# Adjusting pressure to obtain a given minimum direct gap for YTaO4 (P-4m2)

For YTaO4 (P-4m2), we seek the pressure that brings the minimum direct gap to 5.453 eV, allowing a deviation of 0.006 eV. The values come from GPAW calculations with PBE0@PBE. Before these calculations, all structures were relaxed with PBE. Calculations are available at 0, 4, 8, 12 and 16 GPa and at no other settings.

The first run, at 0 GPa, gives 5.372 eV. Since the first run sat at a limit of the range and undershot, the remaining candidates all lie on one side. Of these, 8 GPa comes next, with a result of 5.456 eV. That is close enough to the target of 5.453 eV, so no further run is needed. If the runs are interpolated, the setting for exactly 5.453 eV comes out at about 7.71 GPa.